At which biaxial strain in the (001) plane does the in-plane stress of Ba2ZrS4 (I4/mmm) come to 0.704 GPa, within a tolerance of 0.100 GPa? Calculations with PBEsol, carried out in VASP, are used to answer this. Runs were possible at -1, -0.5, +0.5 and +1 % only, and the discussion below is confined to these settings.

The first calculation, at -1 %, gives -1.453 GPa. At +0.5 %, the calculation gives 0.658 GPa. This setting was selected because the preceding value was too low and because more stretching needs more tensile stress. The deviation from the target is within the tolerance. The search is accordingly complete after two runs.